At what biaxial strain in the (0001) plane does the strain normal to the plane of GeSb2Te4 (R-3m) reach -3.17 % within 0.30 %? Runs with PBEsol in CP2K 2026.2 settle this. Calculations are available only at -2.4, -1.2, +1.2 and +2.4 %, so the answer must be chosen from these settings.

The search begins at +1.2 % with a value of -1.45 %. Because a crystal that is stretched in a plane usually gets thinner across it, a value that is too high calls for a move to +2.4 %. That setting gives -3.24 %. With this result inside the tolerance, the search stops.